We now ask which of 10 crystals of space group R32 has a minimum direct gap of 2.43 eV, within 0.08 eV. The minimum direct gap is calculated with PBE in VASP 6.6.1, one candidate at a time. All structures had first been relaxed with PBEsol, and the calculations were then done on those structures. Below, the candidates are listed with their mean atomic mass, which we know beforehand.

```
candidate   mean atomic mass (u)
LaLuIn2O6                     64
NaLiTa2O6                     49
BaZrAl2O6                     38
ScBiO3                        60
LaYAl2O6                      38
LaSc3B4O12                    25
SrZrAl2O6                     33
KLiTa2O6                      50
LaScIn2O6                     51
RbLiTa2O6                     55
```

Among crystals of space group R32, a higher mean atomic mass has mostly gone together with a smaller minimum direct gap in earlier results. This helps us decide which candidate to try next.

Our starting candidate is ScBiO3. Its minimum direct gap turns out to be 2.32 eV. This is too low, so we turn to a crystal with a lower mean atomic mass: RbLiTa2O6, whose mean atomic mass is 55 u. It gives 2.40 eV. The value for RbLiTa2O6, 2.40 eV, lies within the tolerance, and we stop after two runs.